For Mo (bcc), the biaxial strain in the (111) plane is sought at which the mean nearest-neighbour distance equals 2.677 Å to within 0.002 Å. The calculations use PBEsol in Quantum ESPRESSO 7.5. Calculations are possible at -2.25, -1.5, -0.75 and 0 % and at no other settings.

A first run is made at 0 %. It gives 2.708 Å. The value obtained is too high. Physically, stretching a crystal usually moves its atoms apart. The search accordingly proceeds to -0.75 %, with a result of 2.692 Å. The last two runs, joined by a straight line, point to about -1.45 %. At -1.5 %, the nearest setting available, the result is 2.676 Å. This agrees with the target of 2.677 Å within the tolerance. The search stops.